Calculations with BLYP+D3(BJ) in SIESTA were used to determine the pressure at which MgCl2 (R-3m) attains a minimum direct gap of 5.817 eV, within 0.030 eV. Within this study, runs can be made at 0, 1, 2 and 4 GPa and at no other setting.

Our initial setting of 0 GPa gives 5.563 eV. 2 GPa was tried next, because the first run, made at the end of the range of settings, gave a value that was too low and left candidates on one side only. It gave 5.717 eV. The linear estimate from the last two runs is about 3.3 GPa. Choosing the nearest setting, 4 GPa, gives 5.888 eV. Linear interpolation between the results for the adjacent settings 2 GPa and 4 GPa reaches the target of 5.817 eV at about 3.2 GPa, but no available setting lies there. Both results fall outside the tolerance, and the closer one, 5.888 eV, belongs to 4 GPa.

Below, each run discussed in this section is listed in the sequence in which it was made.

```
pressure (GPa)  minimum direct gap (eV)
0                                 5.563
2                                 5.717
4                                 5.888
```